For ZrTiO4 (I-4m2), the task is to find the biaxial strain in the (001) plane at which the maximum zone-centre phonon frequency without LO shift comes to 676.08 cm⁻¹, give or take 3.00 cm⁻¹. The runs were done with LDA in the unnamed code. One thing to be aware of is that the setting cannot be varied freely. Runs are possible at -1, 0, +1 and +2 % and at no other values.

A first run at +2 % gives 633.98 cm⁻¹. Starting at an extreme setting has a useful consequence here: the value was too low, so every remaining candidate lies on the same side. The next run used 0 % and returned 677.76 cm⁻¹. This result is within the tolerance, which ends the search.